We look among 10 crystals that contain sulfur for one with a bulk modulus of 49 GPa, within 3 GPa. The candidates are calculated one after the other with MACE-MPA-0, using MACE 0.3.16.

Previous calculations provide the mean nearest-neighbour distance of each candidate, and the table below gathers them together.

```
candidate           mean nearest-neighbour distance (Å)
Al2CuAgS4 (I-4)                                    2.32
NiS (rock salt)                                    2.37
Ge2Sn4Se3S3 (P2/m)                                 2.88
TaS (I4_1md)                                       2.50
ScInCu2S4 (P222_1)                                 2.38
Zn5SeS4 (R3m)                                      2.37
Sc3Sb2S (P-3m1)                                    2.80
Zn3CdHg2S6 (Cm)                                    2.41
GdAgS2 (R3m)                                       2.58
La2Se2S (P-6m2)                                    2.92
```

For crystals that contain sulfur, previous results indicate that the bulk modulus is mostly lower where the mean nearest-neighbour distance is larger. The search makes use of this when choosing the next crystal.

Starting with Ge2Sn4Se3S3, we obtain a bulk modulus of 56 GPa.

As the result lies above the target, the next choice is La2Se2S, with a larger mean nearest-neighbour distance of 2.92 Å. It gives 49 GPa.

Since this agrees with 49 GPa, the crystal sought has been found, after two runs.